### Searching crystals of space group R-3m for a chosen elastic constant C33

There are 16 crystals of space group R-3m to choose from, and the one wanted has an elastic constant C33 of 157.94 GPa, to within 20.00 GPa. Its elastic constant C33 is found by calculations with MACE-MPA-0 in MACE, done for one candidate after another. Earlier calculations give the volume per atom for every candidate, as shown in the following table.

```
candidate    volume per atom (Å³)
TiNiSi4                      14.8
ScGaCu2O4                    12.4
LaTlS2                       29.9
CoAg3                        16.4
TaNbB2                       12.2
Mg2ZnCdO4                    10.7
V4MoN5                        8.9
SiGe                         21.7
Mg2Mn3AlSe8                  23.1
Mg2AsBr                      23.4
AlCo2Rh                      12.5
Hf2Nb2MoC5                   11.7
Ce2AsP                       25.4
ZnGeN2                       10.1
Mg2BiBr                      27.9
MnAl2B6                       8.1
```

Earlier results for crystals of space group R-3m show that those with a larger volume per atom mostly have a lower value of the elastic constant C33. This was used to guide the choice of candidates.

The first candidate is LaTlS2, and its elastic constant C33 comes out as 55.23 GPa.

Since the result is below the target, a crystal with a smaller volume per atom is chosen next. This is Ce2AsP, whose volume per atom is 25.4 Å³, and it gives 106.29 GPa.

A straight line through the two latest results points to a volume per atom near 20.8 Å³. The remaining candidate closest to this is SiGe (21.7 Å³). The calculation yields 165.43 GPa.

This is within the tolerance of the target, so this crystal is the one that was looked for.